Finding the pressure that gives ZrTiO4 (P-4m2) a chosen mean nearest-neighbour distance

In this part I wanted to find out at which pressure the mean nearest-neighbour distance of ZrTiO4 (P-4m2) reaches 2.020 Å, within 0.001 Å. To answer this I ran calculations with rigid-ion Morse in LAMMPS 22 Jul 2025. My calculations are limited to the settings 0, 2, 4 and 6 GPa.

For a starting point I chose 0 GPa. This gave 2.004 Å. The starting setting was already at the limit of the range, and the value was too low, so only one direction was left to search. The run with 2 GPa gave 2.009 Å. I drew a straight line through my last two results, which crosses the target near 6.4 GPa. The nearest setting available was 6 GPa, giving 2.020 Å. Because this result is within the tolerance of the target, I did not need any further runs.